Selecting one of the crystals that contain niobium by its density

The search covers 11 crystals that contain niobium. The goal is a density within 0.20 g/cm³ of 6.92 g/cm³, computed with r2SCAN in VASP for one candidate after another. The following table gives the mean atomic mass, already known, for each candidate.

```json
[
  {"candidate": "TiNbCN", "structure": "Pmm2", "mean atomic mass (u)": 41.70},
  {"candidate": "Ta3Nb4W", "structure": "Pmmm", "mean atomic mass (u)": 137.29},
  {"candidate": "TaNb5Bi6", "structure": "Cm", "mean atomic mass (u)": 158.28},
  {"candidate": "NbAl5Ni2", "structure": "I4/mmm", "mean atomic mass (u)": 43.15},
  {"candidate": "Sc2TaNbO8", "structure": "Pnc2", "mean atomic mass (u)": 40.98},
  {"candidate": "Nb3Ga", "structure": "Pm-3n", "mean atomic mass (u)": 87.11},
  {"candidate": "NbInO4", "structure": "I-4m2", "mean atomic mass (u)": 45.29},
  {"candidate": "KLiTaNbO6", "structure": "R3", "mean atomic mass (u)": 41.59},
  {"candidate": "HfNb2O6", "structure": "P4_2/mnm", "mean atomic mass (u)": 51.14},
  {"candidate": "Nb6AlSb", "structure": "Pm-3", "mean atomic mass (u)": 88.27},
  {"candidate": "HfNbV2N4", "structure": "P4/mmm", "mean atomic mass (u)": 53.66}
]
```

Among crystals that contain niobium, a higher mean atomic mass has mostly gone with a higher density in earlier results, and the search uses this. TiNbCN is calculated first and gives 6.42 g/cm³. The last result is below the target, so HfNb2O6 follows, whose mean atomic mass of 51.14 u is higher. It yields 7.04 g/cm³. With this result, the crystal fits the target of 6.92 g/cm³, and no further candidates are needed. The search took two runs.